**Selecting from films with (11-20) faces by minimum direct gap**

Which of 9 films with (11-20) faces has a minimum direct gap of 1.715 eV, within 0.100 eV? The minimum direct gap is calculated for one candidate at a time with r2SCAN in the unnamed plane-wave code.

Earlier calculations provide the mean nearest-neighbour distance for every candidate. These values are collected below.

| candidate | crystal structure | film | mean nearest-neighbour distance (Å) |
|---|---|---|---|
| NaLiCl2(11-20) | R-3m | 11.3 Å | 2.5003 |
| LaAlO3(11-20) | R-3c | 10.7 Å | 1.9710 |
| Zn2Cd2HgS5(11-20) | R3m | 8.0 Å | 2.3849 |
| MgCdS2(11-20) | P3m1 | 12.2 Å | 2.4384 |
| AlGa2InSb4(11-20) | R3m | 8.8 Å | 2.6703 |
| CuScO2(11-20) | P6_3/mmc | 8.0 Å | 1.8747 |
| BN(11-20) | wurtzite | 7.7 Å | 1.4935 |
| Ga2InAs2P(11-20) | P3m1 | 10.3 Å | 2.4361 |
| Pb5Te3Se2(11-20) | R-3m | 8.9 Å | 2.9615 |

Earlier results for films with (11-20) faces show that those with a larger mean nearest-neighbour distance mostly have a smaller minimum direct gap. This tendency guides the choice among the candidates. A first calculation for Ga2InAs2P(11-20) yields 1.412 eV. The result lies below the target. Moving to a smaller mean nearest-neighbour distance, we calculate LaAlO3(11-20) (mean nearest-neighbour distance 1.9710 Å) and find 4.276 eV. A linear estimate from the last two results places the target near a mean nearest-neighbour distance of 2.3869 Å. The closest remaining candidate is Zn2Cd2HgS5(11-20) (2.3849 Å), which yields 2.010 eV. The search ends here without a match for the target of 1.715 eV. The results obtained so far, read alongside the guiding rule, indicate that the wanted crystal should have a mean nearest-neighbour distance between 2.3849 Å and 2.4361 Å. No candidate that remains untried has a mean nearest-neighbour distance in this interval. Of the crystals computed, Zn2Cd2HgS5(11-20) came closest, with a value of 2.010 eV.